**A crystal with the wanted volume per atom among crystals that contain gallium**

The question was which of 8 crystals that contain gallium has a volume per atom of 24.085 Å³, within 0.500 Å³. I calculated the volume per atom one candidate at a time with BLYP+D3(BJ) in SIESTA 5.4.2.

For guidance I had the mean atomic mass of all candidates already, as in this table.

| candidate | mean atomic mass (u) |
|---|---|
| AlGa5N6 (Cm) | 38.3 |
| Ga4Se3S (R3m) | 68.5 |
| AlGa3TlN5 (R3m) | 51.1 |
| Ga7Sb4P3 (R3m) | 76.3 |
| AlGa3TlP5 (R3m) | 59.5 |
| AlGa3TlAs5 (R3m) | 81.5 |
| AlGa3TlSb5 (R3m) | 104.9 |
| Al2Ga2SbAs3 (Amm2) | 67.5 |

To choose, I relied on what earlier results show for crystals that contain gallium: where the mean atomic mass is higher, the volume per atom is mostly larger too. Starting with AlGa5N6, I got a volume per atom of 11.513 Å³. To bring the value up, I chose Ga7Sb4P3, with a higher mean atomic mass of 76.3 u, and it gave 25.468 Å³. The last two results, joined by a straight line, point to a mean atomic mass of about 72.5 u. Among those left, Ga4Se3S is closest with 68.5 u. Its result was 23.820 Å³. So the answer is Ga4Se3S, at 23.820 Å³. It took three runs.